Problem: find one of 16 crystals that contain titanium with a mean nearest-neighbour distance of 1.90 Å, allowing 0.03 Å. Calculations use MS2 in VASP 6.6.1, one candidate at a time.

For all candidates, the mean atomic mass is available beforehand:

| candidate | structure | mean atomic mass (u) |
|---|---|---|
| BaTiO3 | cubic perovskite | 46.6 |
| Mg4HfTiS8 | P222_1 | 41.4 |
| Ba2TiSnO6 | P4/mmm | 53.7 |
| Ti2TaMoSi4 | Pmm2 | 60.6 |
| SrTiO3 | cubic perovskite | 36.7 |
| TiNbAlC | R3m | 44.9 |
| TiNbSiGe | Pmm2 | 60.4 |
| TiTa3C4 | Pm-3m | 79.8 |
| TiNbRu2 | P4/mmm | 85.7 |
| Ti3AlB | Pm-3m | 36.3 |
| Sr2HfTiO6 | P4/mmm | 49.8 |
| ZrTi3O8 | P-42m | 30.2 |
| TiGeO3 | Amm2 | 33.7 |
| BaTiO3 | P4mm | 46.6 |
| TiNbGeC | R3m | 56.4 |
| TiH2 | fluorite | 16.6 |

The choice is guided by a trend seen in earlier results for crystals that contain titanium: a higher mean atomic mass mostly comes with a larger mean nearest-neighbour distance.

Start with Mg4HfTiS8. The result is 2.44 Å.

The value exceeds the target, so the choice moves to a lower mean atomic mass. TiH2 (16.6 u) gives 1.91 Å.

Since this agrees with the target 1.90 Å, the crystal sought has been found.